## Finding a chosen effective electron mass in one of the crystals that contain magnesium

Which of 11 crystals that contain magnesium has an effective electron mass of 0.46 mₑ, within 0.02 mₑ? The effective electron mass is calculated for one candidate at a time, with TPSS in VASP.

Known band gaps from earlier calculations, listed by candidate:

| candidate | band gap (eV) |
|---|---|
| CaMg2Bi2 (P-3m1) | 0.6 |
| MgAlSe2I (P2/m) | 1.3 |
| Mg4HfN4 (P-43m) | 2.3 |
| Mg4Ta2S9 (P-3c1) | 1.2 |
| MgPb2TeO6 (Fm-3m) | 2.6 |
| Mg4Ta2O9 (P-3c1) | 4.3 |
| Mg6As2PBr3 (R32) | 0.8 |
| MgSiO3 (R3c) | 5.5 |
| MgSiAs2 (Pna2_1) | 1.5 |
| Mg3Te2Se (Imm2) | 2.3 |
| MgZnCd8Se10 (Pm) | 0.9 |

Among crystals that contain magnesium, a larger band gap mostly goes with a larger effective electron mass. This is known from earlier results. The search uses it to pick candidates.

Starting candidate: Mg6As2PBr3, with 0.23 mₑ.

Too low. So the next pick has a larger band gap. Mg4HfN4, with 2.3 eV, gives 0.33 mₑ.

Drawing a straight line through the last two results gives a band gap of about 4.2 eV. Mg4Ta2O9, at 4.3 eV, is the nearest candidate left. Its result is 1.13 mₑ.

A straight line through the last two results puts the target at a band gap of about 2.6 eV. MgPb2TeO6 comes nearest among those left, at 2.6 eV. It gives 0.47 mₑ.

The target was 0.46 mₑ. This crystal meets it. No further candidates are needed.